### Setting the band gap of AlIn2N3 (P3m1) by biaxial strain in the (0001) plane

For AlIn2N3 (P3m1), the biaxial strain in the (0001) plane is sought that brings the band gap to 0.311 eV, within 0.006 eV, using PBE calculations in GPAW 26.7.0. Calculations are available only at -2, -1, 0, +1 and +2 %.

The search starts at −1 %, which gives 0.274 eV. This is too low, and a single run does not show which way to go. A second run at 0 % gives 0.311 eV. That result meets the target of 0.311 eV within the tolerance. The search stops after two runs.